# Search for a chosen density among crystals that contain chlorine

A density of 4.796 g/cm³, within 0.200 g/cm³, is sought among 8 crystals that contain chlorine. Candidates are calculated one after another with PBE in VASP. The table lists the candidates with their known mean atomic mass.

| candidate | mean atomic mass (u) |
|---|---|
| SiCl5 (F-43m) | 34.22 |
| ScAgSbCl (P4/mmm) | 77.51 |
| W2Cl (P6/mmm) | 134.38 |
| Ni3Cl (Cu3Au type) | 52.88 |
| Li2Cl3 (P-3m1) | 24.05 |
| LaScCl6 (Fm-3m) | 49.57 |
| W2Cl3 (P6/mmm) | 94.81 |
| Ga4ICl3 (Im-3m) | 64.02 |

Earlier results for crystals that contain chlorine show that those with a higher mean atomic mass mostly have a higher density. This trend guided the choice of candidates.

First, Li2Cl3 is tried. It gives a density of 2.009 g/cm³. The result is below the target. So the next candidate has a higher mean atomic mass: LaScCl6, at 49.57 u. It gives 2.233 g/cm³. The result is too low. The next crystal, ScAgSbCl, has a higher mean atomic mass of 77.51 u. It yields 5.079 g/cm³. By a linear estimate, the target lies at a mean atomic mass of about 74.73 u. The nearest candidate left is Ga4ICl3 (64.02 u). It gives 3.892 g/cm³. Of the values computed in four runs, the one for ScAgSbCl (5.079 g/cm³) came closest. By those results and the search rule, the wanted crystal should have a mean atomic mass between 64.02 u and 77.51 u. No untried candidate falls there, so the search ends without a result.